**Searching crystals of space group P4/mmm that contain oxygen for a wanted volume per atom**

In this part we want to find which of 10 crystals of space group P4/mmm that contain oxygen has a volume per atom of 14.099 Å³, within 0.100 Å³. The volume per atom is calculated for one candidate at a time with SevenNet-l3i5 in SevenNet 0.13.0. Here is the mean atomic mass of each candidate, which is known before the search starts.

```
candidate   mean atomic mass (u)
ZrSn2PbO6                  63.18
Sr2HfNbO6                  54.26
SrCaNb2O6                  40.95
LaFeSO2                    51.76
Ti3SnPb2O9                 54.71
LiInO2                     38.44
NaCuO2                     29.63
NbSnPb2O6                  72.20
CsLaP2O7                   40.52
Ba2TaSnO6                  67.03
```

Our choice was guided by earlier results for crystals of space group P4/mmm that contain oxygen, where those with a higher mean atomic mass mostly also have a larger volume per atom.

We started with LiInO2, which gives 10.604 Å³.

That falls short of the target. Moving to a higher mean atomic mass, we tried NbSnPb2O6 at 72.20 u, which gives 14.034 Å³.

Since this is within the tolerance of the target, we can stop here.